**Finding a crystal with a target minimum direct gap among crystals of three elements**

Our target is a minimum direct gap of 1.3 eV, with a tolerance of 0.2 eV, somewhere among 12 crystals of three elements. We calculate the candidates one by one with PBE+D3(BJ) in VASP 6.6.1.

Earlier calculations have already provided the volume per atom of these candidates. They are listed here.

```
candidate  structure  volume per atom (Å³)
ScAgI4          P2/m                  34.0
TaBiC2           R3m                  18.5
MgBe3O4         P3m1                   8.1
AlBN2          P-4m2                   8.0
GaInP2        Pmn2_1                  22.7
Al2SbAs          R3m                  25.9
MoTeSe          C2/m                  22.0
TiH2Br2         Cmmm                  22.1
AlHO2           Pnnm                   7.0
Ga3InN4         P3m1                  12.5
GaInS2        P6_3mc                  23.8
HfGeTe4       Cmc2_1                  28.1
```

For crystals of three elements, earlier results suggest that the minimum direct gap is mostly smaller when the volume per atom is larger. The choice of candidates follows this trend. The first candidate is TiH2Br2, and its minimum direct gap comes out as 0.7 eV. That is too low, so the next candidate has a smaller volume per atom: TaBiC2, with 18.5 Å³. It gives 1.2 eV. Since this matches 1.3 eV within the tolerance, the search ends with this crystal.